This section looks for one among 10 crystals of space group R3m with an effective electron mass of 0.33 mₑ, within 0.02 mₑ. Candidates are calculated one at a time with mBJ in VASP. Before these calculations, the structures were relaxed with PBE.

Below, the minimum direct gap of each candidate is given. All values stem from earlier calculations.

| candidate | minimum direct gap (eV) |
|---|---|
| HgPbTeSe | 0.9 |
| Zn5Cd2O7 | 1.6 |
| Mg4Zn3O7 | 4.0 |
| Y2ScInN4 | 2.3 |
| LiGaS2 | 2.8 |
| GaInN2 | 1.0 |
| GeTe | 0.8 |
| RbLiTa2O6 | 3.9 |
| HfSiC2 | 2.0 |
| KNbS3 | 1.7 |

Earlier results for crystals of space group R3m show that those with a larger minimum direct gap mostly have a larger effective electron mass. This guides the choice.

The first calculation is for HgPbTeSe. Its effective electron mass is 0.14 mₑ. This lies below the target. A crystal with a larger minimum direct gap is tried next: KNbS3, at 1.7 eV. The result is 0.48 mₑ. Since this is too high, GaInN2 is chosen next. Its minimum direct gap, 1.0 eV, is smaller. It gives 0.14 mₑ. A linear estimate from the last two results places the target near a minimum direct gap of 1.4 eV. The closest remaining candidate is Zn5Cd2O7 (1.6 eV). It gives 0.33 mₑ. The value is close enough to 0.33 mₑ. This crystal is therefore the answer.